The aim here is to find the thickness of a film with (010) faces at which Cd4TeSeS2 (Cm) has a band gap of 1.392 eV, within 0.050 eV. The band gap was calculated with PBEsol in VASP. Runs could be performed only at 4.3, 6.4, 8.6 and 10.7 Å.

The search begins at 6.4 Å, with a result of 1.755 eV. This lies above the target. To learn in which direction the value changes, a second run was made at 10.7 Å, giving 1.374 eV. The result falls within the tolerance, which completes the search after two runs.